I look among 15 crystals that contain sodium for one with a band gap of 1.22 eV, to within 0.20 eV. Each candidate is calculated in turn with PBEsol in VASP 6.6.1. Earlier calculations give the following mean nearest-neighbour distance for the candidates:

```
candidate    structure  mean nearest-neighbour distance (Å)
NaAgF2          P4/mmm                                2.391
NaHO              Cmcm                                1.419
Na3TeF           Pm-3m                                2.528
NaNbSO2         P4/mmm                                2.224
NaTaO3            Cmcm                                2.078
NaCaP            P-62m                                2.885
Na2PO8F             P3                                1.595
NaLiSb2F12        R-3m                                1.935
CsNaBeF4          P6_3                                1.861
NaLiTaNbSe6         R3                                2.522
NaLi3Ta4O12        R32                                2.000
Na3BiO4           P2/c                                2.196
Na3Bi            Fm-3m                                3.287
Cs2K3NaTeO2      P-4m2                                2.700
NaSb            P4/mmm                                3.256
```

In earlier results for crystals that contain sodium, mean nearest-neighbour distances and band gaps mostly move in opposite directions, a larger mean nearest-neighbour distance with a smaller band gap. That guides which candidate I try.

I start with NaTaO3: 2.38 eV.

Since the value is too high, I pick NaAgF2, whose mean nearest-neighbour distance is larger at 2.391 Å. Result: 0.25 eV.

A straight line through the last two results puts the target at a mean nearest-neighbour distance of about 2.248 Å. Of the candidates left, NaNbSO2 is nearest (2.224 Å), and it gives 0.87 eV.

The linear estimate from the last two results is a mean nearest-neighbour distance of roughly 2.130 Å. The closest remaining candidate is Na3BiO4, at 2.196 Å. Result: 1.15 eV.

That is the one. I stop here.